### Cu2SeS (P3m1): volume per atom controlled by biaxial strain in the (0001) plane

Calculations with PBEsol, carried out in VASP, are used to find the biaxial strain in the (0001) plane that brings the volume per atom of Cu2SeS (P3m1) to 17.24 Å³, within 0.03 Å³. Of all possible settings, only -2.25, -1.5, -0.75 and 0 % are covered by calculations.

The first run, at 0 %, gives 17.60 Å³. It is known that stretching a crystal usually gives it more volume. With the current value too high, the next run uses -1.5 % and yields 17.25 Å³. With that, the result lies within the tolerance, and the search stops after two runs.